The question here is what biaxial strain in the (11-20) plane brings the Fermi velocity of CoRh (R-3m) to 3.432 ×10⁵ m/s, within 0.004 ×10⁵ m/s. Runs with PBE in FLEUR are used to find it. The data set contains runs for 0, +1.2, +2.4 and +3.6 %, and for no other settings.

At +2.4 %, the first calculation gives 3.402 ×10⁵ m/s. Too low so far. A second point is needed to find the direction, and the run at +3.6 % gives 3.386 ×10⁵ m/s. A straight line through the last two runs reaches the target at about +0.2 %. The nearest available setting is 0 %, which gives 3.472 ×10⁵ m/s. Drawing a straight line through the last two results puts the target near +1.7 %. The closest setting that can be used is +1.2 %, and it gives 3.433 ×10⁵ m/s. This is within the tolerance, and the search ends after four runs.